**Screening of crystals that contain molybdenum for a target mean nearest-neighbour distance**

Among 11 crystals that contain molybdenum, a crystal with a mean nearest-neighbour distance of 2.1290 Å, within 0.0400 Å, was sought. The mean nearest-neighbour distance was calculated for one candidate at a time with r2SCAN in the unnamed plane-wave code. The mean atomic mass of each candidate, known beforehand, is listed below.

| candidate | structure | mean atomic mass (u) |
|---|---|---|
| MoC | WC type | 53.98 |
| K3MoBr6 | Fm-3m | 69.27 |
| TiVMoC2 | R3m | 43.76 |
| MoO3 | Cmcm | 35.99 |
| TiTaMo4 | Cmmm | 102.10 |
| AlWMo2 | P4_2/mmc | 100.68 |
| NbMoSi | Fmmm | 72.31 |
| Ti3MoCN | Imm2 | 44.26 |
| Mo2AsN | P-6m2 | 70.21 |
| MoGeH2O6 | R-3 | 26.66 |
| NbMo2 | P4/mmm | 94.94 |

For crystals that contain molybdenum, earlier results indicate that the mean nearest-neighbour distance tends to be larger when the mean atomic mass is higher. This was used to select the next candidate.

For MoO3, the first candidate, the calculated mean nearest-neighbour distance is 1.7646 Å.

To raise the result, a candidate with a higher mean atomic mass was selected: K3MoBr6, with 69.27 u. It gives 2.9201 Å.

Connecting the last two results by a straight line gives a mean atomic mass of about 46.49 u for the target. The next candidate, Ti3MoCN (44.26 u), gives 2.0463 Å.

Too low. Moving to a higher mean atomic mass, the next candidate is MoC (53.98 u), which yields 2.1931 Å.

The search ended without a match. From the results obtained and the selection rule, the target crystal is expected to have a mean atomic mass between 44.26 u and 53.98 u, but none of the untried candidates falls in this interval. The closest value was obtained for MoC, at 2.1931 Å.